Calculations with rev-vdW-DF2, run in VASP, are used to find the biaxial strain in the (001) plane that brings the mean nearest-neighbour distance of WSnO5 (Pmma) to 1.8901 Å, allowing 0.0007 Å either way. Any answer has to come from a short list, since runs are available at -2.4, -1.6, -0.8 and 0 % and nowhere in between.

We begin at -1.6 %, which yields 1.8943 Å. So far the value is too high. Since stretching a crystal usually moves its atoms apart, the next setting to try is -2.4 %, which gives 1.8901 Å. This falls within the tolerance of the target, and the search ends after two runs.